**Biaxial strain in the (001) plane as a control on the band gap of ZrHf2TiO8 (P-4m2)**

Using LDA in GPAW 26.7.0, we look for the biaxial strain in the (001) plane that brings the band gap of ZrHf2TiO8 (P-4m2) to 2.004 eV, allowing a tolerance of 0.009 eV. No settings other than 0, +0.8, +1.6 and +2.4 % were considered in the runs.

A first calculation at 0 % gives a value of 2.171 eV. Starting from an end setting, the search obtained a value above the target, so only settings on the opposite side remain under consideration. Of these, +1.6 % is taken next and gives 2.051 eV. From a linear estimate based on the last two runs, the target should lie near +2.23 %. A run at the nearest available setting, +2.4 %, gives 2.000 eV. With the result now inside the tolerance, the search ends. It required three runs in all.